This section describes a search for the pressure that brings the mean nearest-neighbour distance of Al3Ga3Sb2N4 (P3m1) to 2.145 Å, with a tolerance of 0.002 Å. All runs use rev-vdW-DF2 in VASP. Only the settings 0, 2, 4 and 8 GPa are available for runs.

The initial setting is 4 GPa, for which the calculation gives 2.134 Å.

The next setting is 0 GPa, since the value so far is too low and pressure usually brings the atoms closer together. The run with 0 GPa returns 2.155 Å.

From a linear estimate based on the last two results, the target is expected near 1.9 GPa. The closest setting that can be used is 2 GPa, where 2.146 Å is obtained.

The search therefore ends, the target of 2.145 Å having been reached within the tolerance after three runs.